### Finding the pressure at which Ni2Ge (P6_3/mmc) reaches the wanted density

The task is to find the pressure giving Ni2Ge (P6_3/mmc) a density of 9.456 g/cm³, to within 0.020 g/cm³. Runs are done with PBEsol in VASP 6.6.1. Only the settings 0, 3, 6 and 9 GPa are available for runs.

The first run, at 0 GPa, gives 9.202 g/cm³. The value so far is too low. Since pressure raises the density, the next run used 3 GPa, which gave 9.337 g/cm³. A linear estimate from the last two runs puts the target near 5.6 GPa. We run at 6 GPa, the closest available setting, and get 9.464 g/cm³. The result meets the target of 9.456 g/cm³ within tolerance, and the search is complete.